Task: find the share of Y replaced by Sc at which the longitudinal speed of sound of YCu (CsCl type) reaches 4.8 km/s within 0.1 km/s, using PBEsol calculations in the unnamed plane-wave code. Runs can be made at 0, 25, 50, 75 and 100 % only.

The run at 75 % comes out at 5.1 km/s. Too high, and one run shows no direction, so a second run follows at 25 %: 4.6 km/s. A straight line through the last two runs reaches the target near 45 %. The nearest available setting, 50 %, gives 4.8 km/s. The target of 4.8 km/s is met within the tolerance, and the search stops here.